## Which strain along [001] under uniaxial stress gives RbKCa2F6 (Fm-3m) the desired band gap

The goal is a band gap of 7.10 eV for RbKCa2F6 (Fm-3m), within 0.01 eV. We vary the strain along [001] under uniaxial stress and calculate with r2SCAN in VASP 6.6.1. Calculations are available only at 0, +1, +2 and +3 %.

A first run at 0 % yields 7.23 eV. The search began at an end of the available settings. That result exceeds the target. The next candidate is +2 %, on the only side left. It yields 7.15 eV. A straight line through the last two runs reaches the target at about +3.3 %. The nearest available setting is +3 %. It gives 7.11 eV. The tolerance is met, and the search ends here.

The following table gives every run in sequence.

| strain (%) | band gap (eV) |
|---|---|
| 0 | 7.23 |
| 2 | 7.15 |
| 3 | 7.11 |